Matching a target ionisation energy within films with (010) faces that contain phosphorus

To find which of 15 films with (010) faces that contain phosphorus has an ionisation energy of 5.835 eV within 0.050 eV, candidates are calculated one at a time with r2SCAN in VASP 6.6.1.

The following values of mean nearest-neighbour distance come from earlier calculations on the candidates.

| candidate | crystal structure | film | mean nearest-neighbour distance (Å) |
|---|---|---|---|
| Al2GaAsP2(010) | Imm2 | 5.9 Å | 2.361 |
| AlIn2SbP2(010) | Imm2 | 8.6 Å | 2.518 |
| Al4GaAsP4(010) | Cm | 7.8 Å | 2.338 |
| AlGa2InP4(010) | Cm | 5.9 Å | 2.351 |
| Al3Ga3Sb2As3P(010) | Cm | 18.4 Å | 2.449 |
| Al4Sb2AsP(010) | Cm | 8.3 Å | 2.450 |
| AlGa2As2P(010) | Cm | 7.9 Å | 2.369 |
| Al2GaAs2P(010) | Imm2 | 17.8 Å | 2.392 |
| Ga6As5P(010) | Cm | 6.0 Å | 2.408 |
| TaNbAsP(010) | Pc | 14.5 Å | 2.524 |
| Al3SbPN(010) | Cm | 7.3 Å | 2.068 |
| Al2GaInSb2P2(010) | Cm | 8.3 Å | 2.449 |
| Al5SbAs3P(010) | Cm | 8.1 Å | 2.417 |
| In3AsPN(010) | Cm | 8.1 Å | 2.275 |
| In3SbP2(010) | Imm2 | 6.4 Å | 2.591 |

In earlier results for films with (010) faces that contain phosphorus, mean nearest-neighbour distance and ionisation energy have mostly moved in opposite directions, a larger mean nearest-neighbour distance going with a lower ionisation energy. This helps decide which candidate to try.

First, Al2GaAs2P(010) is calculated. Its ionisation energy is 5.527 eV. To bring the value up, a crystal with a smaller mean nearest-neighbour distance is chosen: Al4GaAsP4(010), at 2.338 Å. It gives 5.862 eV. Since the value is within the tolerance, this crystal is the answer, and no further crystals need to be checked.